The question here concerns Ba4CaO5 (I4/mmm): for what biaxial strain in the (100) plane is its volume per atom equal to 21.307 Å³, within 0.040 Å³? I address it with PBE, as implemented in VASP. The available data are limited to the settings -1.6, -0.8, 0, +0.8 and +1.6 %.

The first run, at 0 %, gives 20.832 Å³. It is known that stretching a crystal usually gives it more volume. With the current value too low, this points me towards +1.6 %, where the result is 21.288 Å³. With this result inside the tolerance, no further runs are needed. The search took two runs.